Using PBEsol in VASP, we will search for the thickness of a film with (110) faces at which the minimum direct gap of CdS (zinc blende) comes to 1.542 eV, allowing a deviation of 0.030 eV. Keep in mind that runs can only be done at the following settings: 4.2, 6.2, 8.3 and 10.4 Å.

The first calculation, at 4.2 Å, gives 2.090 eV.

At this point the search has one direction open: the first run used an end setting and its value was too high. So 6.2 Å is next, and it gives 1.753 eV.

The direction was right, yet the step was too small. Going on to 8.3 Å gives 1.666 eV.

We are moving the right way but have not arrived. A run further on, at 10.4 Å, gives 1.547 eV.

Here the result matches the target of 1.542 eV within the tolerance, and the search ends.